Finding the pressure that gives ScRu (CsCl type) a desired density of states near the Fermi level

At which pressure does the density of states near the Fermi level of ScRu (CsCl type) come to 0.830 states/eV per atom, within 0.007 states/eV per atom? We settle this by calculations with PBE in CP2K. Calculations are available only at the following settings: 0, 4, 8, 12 and 16 GPa.

The search opens with a run at 0 GPa, which gives 0.943 states/eV per atom.

Starting at the limit of the range, the first run gave too high a value. The remaining settings all lie on one side of it. Of these, 4 GPa comes next. Its run gives 0.903 states/eV per atom.

Following a straight line through the previous two results leads to about 11.3 GPa, so the next run is at 12 GPa. It gives 0.833 states/eV per atom.

Since this agrees with 0.830 states/eV per atom within the tolerance, the search is complete after three runs.

Each run mentioned above appears in the table that follows, listed in the sequence in which it was made.

```
pressure (GPa)  DOS within 0.2 eV of the Fermi level (states/eV per atom)
0                                                                   0.943
4                                                                   0.903
12                                                                  0.833
```